**Tuning the mean nearest-neighbour distance of SiGe15 (P3m1) by biaxial strain in the (0001) plane**

This search looks for the biaxial strain in the (0001) plane that gives SiGe15 (P3m1) a mean nearest-neighbour distance of 2.436 Å, within 0.002 Å. All runs use PBEsol in GPAW. The choice is limited to -1, 0, +1 and +2 %. Runs at other settings are not possible.

The first run is at +2 %. It gives 2.466 Å. Current value: too high. Since stretching a crystal usually moves its atoms apart, the search moves toward +1 %. The run at +1 % gives 2.458 Å.

A straight line through the last two runs reaches the target at about -1.8 %. The nearest available setting is -1 %. It gives 2.435 Å. The value is within the tolerance. The target was 2.436 Å. Runs made: three runs.